### Which of the point defects in crystals that contain chlorine has the gap between filled and empty levels we want

Here's the question. We have 11 point defects in crystals that contain chlorine. Which one has a gap between filled and empty levels of 1.4 eV, within 0.1 eV? We calculate the gap between filled and empty levels with r2SCAN+D3(BJ) in VASP, one candidate at a time.

Here is what earlier calculations give for the change in volume per atom of each candidate.

<table>
<tr><th>candidate</th><th>crystal structure</th><th>defect</th><th>change in volume (%)</th></tr>
<tr><td>NbCl3O</td><td>P-42_1m</td><td>25% N</td><td>0.084</td></tr>
<tr><td>AgBiSCl2</td><td>Cmcm</td><td>Ge-doped, cell of 30 atoms</td><td>-1.825</td></tr>
<tr><td>CuBiSCl2</td><td>Cmcm</td><td>25% Zr</td><td>-2.063</td></tr>
<tr><td>BeCl2</td><td>Ibam</td><td>25% Se</td><td>2.837</td></tr>
<tr><td>AlClO</td><td>Pmmn</td><td>F-doped, cell of 24 atoms</td><td>3.164</td></tr>
<tr><td>MgZnCl4</td><td>P-4m2</td><td>Li-doped, cell of 24 atoms</td><td>-1.388</td></tr>
<tr><td>Bi2BrClO2</td><td>P4mm</td><td>Cd-doped, cell of 24 atoms</td><td>-1.073</td></tr>
<tr><td>SbI3Cl8</td><td>P-1</td><td>11.1% Se</td><td>1.456</td></tr>
<tr><td>Sn2AsPCl2</td><td>Pm</td><td>25% S</td><td>0.458</td></tr>
<tr><td>ZnCd2Cl6</td><td>P-3m1</td><td>12.5% Ga</td><td>-0.367</td></tr>
<tr><td>ZrNCl</td><td>R-3m</td><td>Br-doped, cell of 24 atoms</td><td>1.377</td></tr>
</table>

For point defects in crystals that contain chlorine, a larger change in volume per atom mostly goes with a larger gap between filled and empty levels. That is what earlier results show. So it guides our choice.

1. Let's begin with Li-doped MgZnCl4. We get 0.0 eV.
2. The value is too low, so we move to a larger change in volume per atom. We take SbI3Cl8 with 11.1% Se (1.456 %) and get 0.5 eV.
3. Below target. Next is F-doped AlClO, whose change in volume per atom is larger, at 3.164 %. We get 1.7 eV.
4. A linear estimate from the last two results says: change in volume per atom near 2.737 %. The nearest candidate left is BeCl2 with 25% Se, with 2.837 %. Result: 1.3 eV.

That matches 1.4 eV. This is the one. It took four runs.